# A search over the pressure for a wanted volume per atom of HfTiPb2O6 (I4mm)

At which pressure does the volume per atom of HfTiPb2O6 (I4mm) reach 12.74 Å³, within 0.03 Å³? This is answered by calculations with r2SCAN in the unnamed plane-wave code. The possible settings for a run are limited to 0, 2.5, 5 and 7.5 GPa, so the answer has to be found among these values.

At 2.5 GPa, the starting point, the calculation gives 13.12 Å³.

The present result is too high, and pressure lowers the volume per atom. This points to 5 GPa as the next setting. There the value comes out at 12.91 Å³.

Assuming a straight-line dependence through the last two runs, the target would be met at about 7.0 GPa. At 7.5 GPa, the nearest available setting, the result is 12.73 Å³.

With this the target of 12.74 Å³ is met within the tolerance, and the search is complete.